The strain normal to the plane of ZrHfSe2S2 (P-3m1) should come to -0.670 %, within 0.090 %. The question is which biaxial strain in the (0001) plane achieves this, and PBE+D3(BJ) calculations in VASP settle it. Runs were possible at a fixed set of values, namely -2, -1, +1 and +2 %.

We start at -2 %. The result is 0.898 %. The result is too high. Basic physics says that a crystal that is stretched in a plane usually gets thinner across it. This makes +1 % the sensible next setting. It returns -0.414 %.

The last two runs define a straight line. It hits the target at roughly +1.6 %. At +2 %, the nearest setting, the value is -0.855 %. The two neighbouring settings +1 % and +2 % enclose the target of -0.670 %. Yet neither result lands within the tolerance. There is no setting in between to try. The best available is +2 %, at -0.855 %. A linear estimate places the target near +1.6 %.